The task was to find the biaxial strain in the (001) plane that brought the effective hole mass of Sr2TiO4 (I4/mmm) to 1.367 mₑ, within 0.004 mₑ. Each run was a PBEsol calculation done in Quantum ESPRESSO. We could only run calculations at -3, -2, -1 and 0 %, so we limited the search to these settings.

We began with a run at 0 %, which gave 1.453 mₑ. We had started at one end of the range, and the result there was already too high. Because no setting lay further out on that side, the search could only continue in the other direction. The next run used −1 % and returned 1.422 mₑ. We drew a straight line through the last two results. It crossed the target at about −2.8 %, so we ran the nearest available setting, −3 %, and got 1.366 mₑ. That was close enough, and the search ended here.